Mean nearest-neighbour distance of PbAs2S4 (Pnma) as a function of pressure

We want the pressure that brings the mean nearest-neighbour distance of PbAs2S4 (Pnma) to 2.3893 Å. A deviation of up to 0.0009 Å is accepted. The runs use PET-MAD-S 1.6, in UPET. Runs are only possible at 0, 1.5, 3 and 6 GPa.

We start at 6 GPa. The result is 2.4060 Å. Starting at an extreme setting gave a value that was too high. Only one direction is now open. The next run uses 1.5 GPa and returns 2.3958 Å. On a straight line through the last two results, the target lies at about -1.4 GPa. At 0 GPa, the nearest available setting, we get 2.3890 Å. This meets the target of 2.3893 Å. We stop here.